### Search over biaxial strain in the (001) plane for a target volume per atom in SnO2 (rutile)

The task is to find the biaxial strain in the (001) plane at which the volume per atom of SnO2 (rutile) reaches 12.541 Å³, within 0.010 Å³, using PBE calculations in VASP 6.6.1. Only the settings -1.5, -1, -0.5 and 0 % were available for the runs.

A first run is made at 0 % and gives 12.617 Å³.

The value so far is too high. Since stretching a crystal usually gives it more volume, the next setting is −1 %, which gives 12.454 Å³.

From a linear estimate through the last two runs, the target lies near −0.47 %, so the next run is at −0.5 %, the closest setting available. It gives 12.535 Å³.

That result lies close enough to 12.541 Å³, so no further run is needed.